# Going through crystals that contain tungsten to match a formation energy

We're looking through 14 crystals that contain tungsten for a formation energy of −1.83 eV/atom, with a tolerance of 0.07 eV/atom. The formation energy of each candidate is calculated with LDA in SIESTA 5.4.2 as we go.

Here is the mean nearest-neighbour distance for every candidate, taken from earlier calculations:

\begin{tabular}{lrr}
\hline
candidate & structure & mean nearest-neighbour distance (Å) \\
\hline
HfTiW2Mo2 & Imm2 & 2.76 \\
IrWO4 & Cmmm & 1.95 \\
PtW & P4/mmm & 2.69 \\
WGe2 & I4/mmm & 2.67 \\
W4Se5S3 & P3m1 & 2.48 \\
TaNbWMoAs8 & Cm & 2.57 \\
W2Ge3C5 & I-4m2 & 1.98 \\
ZrWTeS3 & P3m1 & 2.53 \\
IrWO5 & Amm2 & 1.88 \\
TaW & Cmmm & 2.74 \\
RuWN & R3m & 2.13 \\
Ti3W & P2/m & 2.66 \\
NbWTe2SeS & P3m1 & 2.58 \\
W4TeSe4S3 & Cm & 2.47 \\
\hline
\end{tabular}

So for crystals that contain tungsten, earlier results say the mean nearest-neighbour distance and the formation energy mostly rise together. A larger mean nearest-neighbour distance tends to mean a higher formation energy, and we pick on that basis. First up is W4Se5S3, at −0.79 eV/atom. That is too high, so a crystal with a smaller mean nearest-neighbour distance comes next: W2Ge3C5, with a mean nearest-neighbour distance of 1.98 Å. It gives 0.60 eV/atom. That didn't go as expected. With W2Ge3C5 we landed further from the target, so clearly the mean nearest-neighbour distance isn't all that matters. To bring the result down, I turned to IrWO5, which has a smaller mean nearest-neighbour distance of 1.88 Å. Its result is −1.78 eV/atom. Here we have it: this crystal is the one we wanted.